# Tuning Si5Ge3 (Cm) to a wanted mean nearest-neighbour distance by varying the biaxial strain in the (100) plane

To find the biaxial strain in the (100) plane that brings the mean nearest-neighbour distance of Si5Ge3 (Cm) to 2.3811 Å (within 0.0020 Å), I ran a series of PBEsol calculations with GPAW 26.7.0. The choice is limited to -1.5, 0, +1.5 and +3 %, so any answer has to be one of those.

At −1.5 % the result is 2.3525 Å. At this point the result is too low. The physics helps here: stretching a crystal usually moves its atoms apart. So 0 % is the sensible next step, and it returns 2.3664 Å. From the last two results, a straight line hits the target at roughly +1.6 %. The nearest setting, +1.5 %, gives 2.3818 Å. That meets the target within the tolerance, and the search ends here.